### Finding a crystal with a set work function among films with (100) faces

We are looking among 13 films with (100) faces for one with a work function of 3.942 eV, to within 0.050 eV. Each candidate is calculated separately with PBE in VASP 6.6.1.

For each candidate, the mean nearest-neighbour distance is known from earlier calculations and is given in the following table.

```
candidate,crystal structure,film,mean nearest-neighbour distance (Å)
InHg3(100),Pmmn,5.7 Å,3.259
FeNi(100),C2/m,16.4 Å,2.458
Ta2Se(100),P4/nmm,6.7 Å,2.645
FeNi3(100),I4/mmm,7.1 Å,2.447
Nb3W3S2O10(100),–,"11 Å, S at the surface",2.047
Nb5W2Mo3(100),–,"8 Å, W at the surface",2.682
Ag(100),C2/m,7.3 Å,2.864
Al4GaN5(100),C2/m,16.8 Å,1.966
TiCu(100),P4/nmm,4.7 Å,2.586
FeCoPd(100),I4mm,4.2 Å,2.413
W3Mo2(100),C2/m,13.0 Å,2.648
Ni2SiGe(100),Pmn2_1,10.2 Å,2.300
Sc3In2N5(100),C2/m,4.7 Å,2.143
```

Among films with (100) faces, a larger mean nearest-neighbour distance mostly goes with a smaller work function, according to earlier results. This tells us where to look first.

1. For W3Mo2(100), the first candidate, the work function is 4.325 eV.
2. That is too high, so next we take a crystal with a larger mean nearest-neighbour distance: Ag(100), whose mean nearest-neighbour distance is 2.864 Å. It gives 4.215 eV.
3. The result is above the target. We move to a larger mean nearest-neighbour distance and pick InHg3(100) (3.259 Å), which gives 3.901 eV.

That meets the target of 3.942 eV within the tolerance, and the search stops here.